Calculations with PBE in VASP are used, one candidate at a time, to find which of 12 crystals of two elements reaches a density of 11.72 g/cm³, allowing 0.20 g/cm³.

For each candidate, the table gives the mean atomic mass, which is known in advance.

| candidate | structure | mean atomic mass (u) |
|---|---|---|
| PtSe | WC type | 137.0 |
| Cd3S2 | R-3m | 80.3 |
| KSi2 | fluorite | 31.8 |
| Al4Ru3 | P4/mmm | 58.7 |
| Zn6Bi | Pm-3m | 85.9 |
| CuSi | zinc blende | 45.8 |
| In3F | R-3c | 90.9 |
| MoTe5 | P4/mmm | 122.3 |
| CaSc | rock salt | 42.5 |
| LiV | CsCl type | 28.9 |
| Si2Ge | P-4n2 | 42.9 |
| Mo3Si4 | I-43m | 57.2 |

The choice is guided by earlier results for crystals of two elements, in which the mean atomic mass and the density mostly rise together.

1. Starting with CuSi, the calculation gives 4.04 g/cm³.
2. That is too low, so a crystal with a higher mean atomic mass is chosen next: PtSe, whose mean atomic mass is 137.0 u. It gives 11.81 g/cm³.

The result lies within the allowed deviation from the target, and this crystal ends the search.